At what strain along [11-20] under uniaxial stress is the band gap of RbAlSiO4 (P6_3) equal to 4.61 eV, within 0.01 eV? PBE calculations in GPAW give the answer. The search is limited to -3, -1.5, 0, +1.5 and +3 %, as runs at other settings are not possible.

Starting at 0 % gives 4.55 eV. That is too low, and one run does not show which way to go. A second run at -3 % gives 4.65 eV. A straight line through the two latest runs points to about -1.8 %. The run at -1.5 %, closest to it, gives 4.61 eV. That result is close enough to 4.61 eV. The search stops after three runs.